Lattice parameter a of GeO2 (rutile) as a function of pressure

The aim is to find the pressure at which GeO2 (rutile) has a lattice parameter a of 4.310 Å within 0.005 Å, using LDA calculations in Quantum ESPRESSO. Runs are available only at 0, 4, 8, 12 and 16 GPa.

Run 1 at 0 GPa: 4.372 Å. The current value is too high, and pressure usually shortens the lattice parameters. This points to 8 GPa as the next setting. It gives 4.319 Å. Moving on in the same direction to 12 GPa gives 4.296 Å. Between the adjacent settings 8 GPa and 12 GPa the result crosses 4.310 Å, yet neither run is within the tolerance. Of the two, 8 GPa is closer, giving 4.319 Å. A linear estimate puts the crossing at about 9.6 GPa.